The target is a density of 21.651 g/cm³ for Ir (fcc), to within 0.020 g/cm³. Runs with PBE in SIESTA at different values of the strain along [001] under uniaxial stress are used to locate it. Only the settings 0, +1.2, +2.4 and +3.6 % were available for the runs.

The initial setting is 0 %, and it gives 21.995 g/cm³. Because stretching a crystal usually lowers its density, a result that is too high tells us which side of the range to try next. We therefore choose +1.2 % and obtain 21.889 g/cm³. Based on a linear estimate through the last two runs, the target should lie at about +3.9 %. At +3.6 %, the nearest available setting, the result is 21.653 g/cm³. The search is therefore complete after three runs.